We look for the biaxial strain in the (001) plane at which the in-plane stress of K6TaNbSe16 (C2) reaches 0.385 GPa within 0.040 GPa, and answer this with PBE calculations in VASP 6.6.1. The available settings are -2, -1, +1 and +2 %, and no others.

At -2 %, the first run yields -0.457 GPa. So far the result is too low, and more stretching needs more tensile stress. The search therefore continues with +1 % and obtains 0.208 GPa.

From a linear estimate through the last two runs, the target lies at about +1.8 %. The closest setting we can use is +2 %, which gives 0.363 GPa. This lies within the tolerance of the target, so the search ends.